Which of 13 crystals of space group Cm that contain phosphorus had a band gap of 1.580 eV, to within 0.050 eV, was determined by calculating one candidate at a time with PBEsol in FLEUR.

The mean atomic mass was already known for every candidate, as listed below.

```
candidate,mean atomic mass (u)
Ga3In3Sb2P4,76.75
In4AsP3,78.39
Ta3Nb3AsP5,87.61
Nb3AsP2,69.26
In3AsP2,80.22
In4As2PN,81.76
Ta3Nb2P5,88.35
Al2InAs2P,58.27
Al2GaAs2P,50.75
Al3In3As2P4,58.26
Al3SbAsP,51.43
Al4As3P,45.46
Al4AsP3,34.47
```

Since earlier results for crystals of space group Cm that contain phosphorus had mostly paired a higher mean atomic mass with a smaller band gap, this relation was used to pick the next candidate.

The first candidate, Ta3Nb3AsP5, gave a band gap of 0.000 eV.

Since the value was below the target, the search moved to a lower mean atomic mass with Al2GaAs2P, at 50.75 u, which gave 1.312 eV.

Following a straight line through the two latest results, the target lay at a mean atomic mass of about 43.22 u. Al4As3P, at 45.46 u, was the nearest of those left and gave 1.597 eV.

This crystal was the one sought, and no further candidates were examined.